The question addressed here is at which biaxial strain in the (001) plane the in-plane stress of ZnCu2O4 (I4_1/a) reaches -8.2 GPa, within 0.7 GPa, and calculations with UPET 0.3.1 at the PET-MAD-S 1.6 level are used to answer it. Because runs can be performed only at -2.4, -1.2, +1.2 and +2.4 %, the discussion that follows is confined to these settings.

The search begins at -1.2 %, where the result is -3.7 GPa. The result so far was too high, and since more stretching needs more tensile stress, the next run used -2.4 %, which gave -7.8 GPa. This value is within the tolerance of the target, so no further runs were needed, and the search was complete after two runs.